**Tuning the mean nearest-neighbour distance of Ge6O (P-31m) by pressure**

Looking for the pressure that gives Ge6O (P-31m) a mean nearest-neighbour distance of 2.29 Å (within 0.01 Å). Using PET-OMat-S in UPET 0.3.1. Settings are limited to 0, 5, 10 and 20 GPa. Other values cannot be run.

Started at 0 GPa. Result: 2.32 Å. Value too high at this point. Pressure usually brings the atoms closer together, so we try 10 GPa next. The run gives 2.26 Å.

A line through the last two points hits the target near 5.0 GPa. Closest option is 5 GPa. Got 2.29 Å. The result is within the tolerance. The search is finished after three runs.